Matching a target ionisation energy within films that contain rubidium

This entry searches 9 films that contain rubidium for one whose ionisation energy is 6.287 eV to within 0.100 eV. Candidates are calculated one after another with PBE, using Quantum ESPRESSO 7.5.

For each candidate the band gap is already known from earlier calculations, and these values are collected in the following table.

| candidate | crystal structure | film | band gap (eV) |
|---|---|---|---|
| Rb2S(111) | – | 9 Å, Rb at the surface | 1.72 |
| CsRbI2(110) | – | 11 Å, Rb at the surface | 3.33 |
| RbClO3(11-20) | R3m | 9.1 Å | 5.10 |
| RbKS(111) | – | 9 Å, K at the surface | 1.88 |
| CsRbGeF6(110) | F-43m | 9.5 Å | 5.84 |
| Rb2S3(100) | Cmc2_1 | 7.6 Å | 1.64 |
| RbAu(110) | CsCl type | 8.9 Å | 0.93 |
| RbLaO2(11-20) | R-3m | 5.6 Å | 1.41 |
| Rb2BrCl(110) | P4/mmm | 14.5 Å | 3.87 |

Earlier results for films that contain rubidium show that those with a larger band gap mostly have a higher ionisation energy, and this guides the choice of candidates. The first candidate is RbKS(111), with a calculated ionisation energy of 3.304 eV. As the result is too low, the search moves to a larger band gap and takes RbClO3(11-20) (5.10 eV), which comes out at 6.276 eV. With this the result falls inside the tolerance, which identifies the crystal that was looked for.